**Target density for SnPbBi2 (R3m): search over pressure**

Calculations with LDA in GPAW are used to determine the pressure at which the density of SnPbBi2 (R3m) equals 10.7 g/cm³, within 0.1 g/cm³. Calculations are available only at the following settings: 0, 2, 4 and 6 GPa.

The first run, at 0 GPa, gives 9.9 g/cm³.

It is known that pressure raises the density. As the value was too low, the search moved to 2 GPa, and the result was 10.3 g/cm³.

A straight line through the last two runs reaches the target at about 4.0 GPa. The nearest available setting is 4 GPa, which gives 10.7 g/cm³.

This meets the target within the tolerance. In total, three runs were needed.